In this part we want to find which of 11 crystals that contain lead has a formation energy of -0.3385 eV/atom, within 0.0300 eV/atom. The formation energy is calculated for one candidate at a time with PET-OMAD-S in UPET 0.3.1.

Earlier calculations give us the mean nearest-neighbour distance of each candidate, listed in the following table.

| candidate | structure | mean nearest-neighbour distance (Å) |
|---|---|---|
| Pb4TeSe2S | P3m1 | 2.9337 |
| CdSnPb3S5 | I4mm | 2.7345 |
| Nb3Pb | Cu3Au type | 2.9788 |
| CsPbBr3 | I4/mcm | 3.1039 |
| GeSnPb3C3 | P3m1 | 2.3030 |
| Pb10SeS9 | C2/m | 2.9424 |
| Ba3Ge2Pb7 | C2/m | 3.1742 |
| Ge4SnPb | P3m1 | 2.5687 |
| Ge2SnPb | R3m | 2.6728 |
| SiGe2Sn2Pb3 | Fmm2 | 2.6804 |
| Cd2SnPbS4 | Cmmm | 2.7805 |

Previous results for crystals that contain lead suggest that the mean nearest-neighbour distance and the formation energy tend to move in opposite directions: a larger mean nearest-neighbour distance mostly means a lower formation energy. We let this guide our choice.

We started with Pb10SeS9, which gives -0.5462 eV/atom. That falls short of the target. Moving to a smaller mean nearest-neighbour distance, we tried Pb4TeSe2S at 2.9337 Å, which gives -0.3348 eV/atom. This crystal fits the target of -0.3385 eV/atom, and the search ends after two runs.